Picking one of the crystals of space group P3m1 by its bulk modulus

I searched 17 crystals of space group P3m1 for one with a bulk modulus of 42 GPa, allowing 7 GPa either way. The bulk modulus of each candidate came from a separate r2SCAN calculation in the unnamed code. From earlier calculations, the mean nearest-neighbour distance of each candidate is already known:

```
candidate,mean nearest-neighbour distance (Å)
Ta2NbVC2,2.1429
Zn2Cd2SeS3,2.4207
Al2AsP,2.4002
Ga2PN,2.0668
Al5GaP3N3,2.0336
Ti3Al2WC2,2.2799
Si2Ge3Sn,2.4328
Zn5CdTe6,2.6631
HfMoC,2.1843
AlGa2In3As6,2.5235
Ga3InN4,1.9629
ZnCd3Te2Se2,2.6498
GaAlP2,2.3645
Ga2InAs2P,2.4643
Zn5CdS6,2.3473
AlGaBAs3,2.2677
MgCdO2,2.0226
```

Among crystals of space group P3m1, a larger mean nearest-neighbour distance has mostly gone with a lower bulk modulus in earlier results. I used that to guide the choice.

Starting with Zn2Cd2SeS3, the calculated bulk modulus is 63 GPa.

The value is too high. Going to a larger mean nearest-neighbour distance leads to AlGa2In3As6 at 2.5235 Å, which gives 64 GPa.

The rule of thumb did not hold for AlGa2In3As6, whose value moved away from the target. The mean nearest-neighbour distance is only part of the picture, and the search goes on. Since the value is too high, we picked ZnCd3Te2Se2, which has a larger mean nearest-neighbour distance of 2.6498 Å. The result is 46 GPa.

This is close enough to the target of 42 GPa, so the search ends here, after three runs.